# Which of the crystals that contain iridium has the wanted mean nearest-neighbour distance

Among 11 crystals that contain iridium, we look for one that reaches a mean nearest-neighbour distance of 2.26 Å, within 0.02 Å, calculating each candidate with PET-MAD-S 1.6 in UPET 0.3.1. We start from the mean atomic mass of each candidate, which the table gives:

```
candidate   structure  mean atomic mass (u)
LaIr3            R-3m                   179
IrAsS          Pmn2_1                   100
Pt3IrSi4           Pm                   111
Al3CuIr          P3m1                    67
HfTaIr6         Fm-3m                   189
CoIrRu2Si8        R3m                    56
LaIr3Pb2       P6/mmm                   188
IrPS           Pmn2_1                    85
IrMoO5           Amm2                    53
Nb3Ir           Pm-3n                   118
VIr3           I4/mmm                   157
```

Earlier results for crystals that contain iridium show that those with a higher mean atomic mass mostly have a larger mean nearest-neighbour distance, and this guides the choice of the next candidate. For IrAsS, the first candidate, the calculated mean nearest-neighbour distance is 2.38 Å. Too high, so we pick a crystal with a lower mean atomic mass, namely IrPS at 85 u. It yields 2.26 Å. With this result, the search has found the crystal it needs.